For VSnS4 (Cmmm), I look for the pressure that brings the change in volume per atom to −2.3 %, with a tolerance of 0.1 %. Each run is a PET-OMat-S calculation in UPET 0.3.1. For this question, I am limited to 0.5, 1, 1.5 and 2 GPa.

I start with a run at 0.5 GPa and obtain −0.6 %. At the extreme setting I started from, the result was too high. With just one direction left open, 1.5 GPa is next, and it gives −1.9 %. A linear estimate based on the last two runs gives about 1.81 GPa. Since 2 GPa is the nearest setting available, I run it and find −2.5 %. Between the neighbouring settings 1.5 GPa and 2 GPa the result passes −2.3 %, but neither of them comes within the tolerance. Of the two, 2 GPa is closer, giving −2.5 %. If I draw a straight line between them, it meets the target at roughly 1.83 GPa.